Among 11 crystals of 5 elements, we look for one with a band gap of 4.1 eV, within 0.1 eV. The band gap is calculated with RPBE using VASP, for one candidate after another. The crystal structures were relaxed beforehand with PBEsol, a different method from the one used for these values.

The table below gives the known mean atomic mass of each candidate.

```
candidate             mean atomic mass (u)
CoPdIrRuSi8 (Pmm2)                    56.9
BaSrHfTiO6 (F-43m)                    54.7
HfTi2Co3SiGe2 (Pm)                    69.4
Sc2GaInSiO8 (Cm)                      33.1
HfSiGeSnO8 (Imm2)                     43.8
Al3Ga2In4Sb3As6 (Cm)                  83.0
SiGeSnPbO8 (Imm2)                     46.2
Mg2AlInP2O10 (P2_1)                   25.8
TiSiGeSnO8 (Imm2)                     32.9
RbYb2TlSe2S2 (R3m)                   107.3
CoPtIrRuSi8 (Pmm2)                    64.3
```

In earlier results for crystals of 5 elements, the mean atomic mass and the band gap have mostly moved in opposite directions, so that a higher mean atomic mass usually means a smaller band gap. We follow this pattern when choosing the next candidate. The first candidate is SiGeSnPbO8, with a band gap of 0.6 eV. As the value falls short of the target, a crystal with a lower mean atomic mass is chosen next. This is Mg2AlInP2O10, at 25.8 u, and the result is 4.0 eV. That is close enough to 4.1 eV, and the search ends with this crystal.